Which pressure gives HC2 (P2_1/c) the wanted band gap

The task is to find the pressure that brings the band gap of HC2 (P2_1/c) to 2.279 eV within 0.020 eV. I use rVV10 in the unnamed code for each run. For the calculations, I am limited to 0, 2, 4 and 6 GPa.

A first run at 4 GPa yields 2.000 eV.

Too low. I need a second run to see which way to move, and at 2 GPa I obtain 2.094 eV.

That moved toward the target but fell short. I continue to 0 GPa and get 2.278 eV.

That is close enough to the target of 2.279 eV, and I stop.